Selection of a crystal from crystals of space group I4/mmm that contain oxygen by its elastic constant C44

Among 13 crystals of space group I4/mmm that contain oxygen, we look for an elastic constant C44 of 106.5 GPa, within 3.0 GPa, by computing one candidate at a time with rigid-ion Morse in LAMMPS. For each candidate, the volume per atom is known from earlier calculations, as the following table shows.

```
candidate  volume per atom (Å³)
Mg4ZnO5                    9.43
Mg5Zn2O7                   9.39
Ba2ZrO4                   17.04
Ba2SnO4                   16.36
Mg4MnO5                    9.81
Sr3Al2O6                  13.05
Sr2TiO4                   13.84
CaZn2O3                   10.97
Ba2TiO4                   15.31
Sr2SiO4                   12.49
Ba3Sn2O7                  15.41
Ba3Zr2O7                  16.11
Ca4ZnO5                   12.90
```

The choice of candidates follows a trend seen in earlier results for crystals of space group I4/mmm that contain oxygen. In these, a larger volume per atom usually comes with a lower elastic constant C44. The search begins with Ba2SnO4, which yields 30.4 GPa. The result lies below the target, which points to Mg4ZnO5 with its smaller volume per atom of 9.43 Å³. It yields 108.4 GPa. This makes it the crystal sought, and the search stops here.